**Which of the crystals that contain gallium has the wanted effective electron mass?**

This search looks among 10 crystals that contain gallium for an effective electron mass of 0.315 mₑ within 0.010 mₑ. Candidates are taken one by one, and each is calculated with PBE in GPAW. All calculations start from structures previously relaxed with PBEsol. Earlier calculations provide the band gap of all candidates, listed here.

| candidate | band gap (eV) |
|---|---|
| AlGa2In3N6 (Cm) | 0.729 |
| ScAl2GaN4 (P-42m) | 3.040 |
| GaHO2 (Pmn2_1) | 3.461 |
| Ga2InAs2P (Imm2) | 0.395 |
| Y2Ga3InN6 (P31m) | 0.999 |
| AlGaInSb3 (Cm) | 0.353 |
| Sc2AlGa3N6 (P3m1) | 1.399 |
| AlGa2As2P (P3m1) | 1.047 |
| AlGa10InAs2P10 (P1) | 0.566 |
| Al3Ga2InP6 (Cm) | 1.520 |

We can use a trend from earlier results for crystals that contain gallium: those with a larger band gap mostly show a larger effective electron mass.

The first candidate is AlGa10InAs2P10, and its effective electron mass comes out as 0.236 mₑ. The result lies below the target, so we pick AlGa2As2P, whose band gap of 1.047 eV is larger. Its result is 0.094 mₑ. This goes against the rule: AlGa2As2P is further from the target, not closer. The band gap evidently does not decide everything, and the search goes on. Since the result is below the target, the next candidate should have a larger band gap. We choose ScAl2GaN4 (3.040 eV), which gives 0.312 mₑ. That is within the tolerance, so the search ends with this crystal.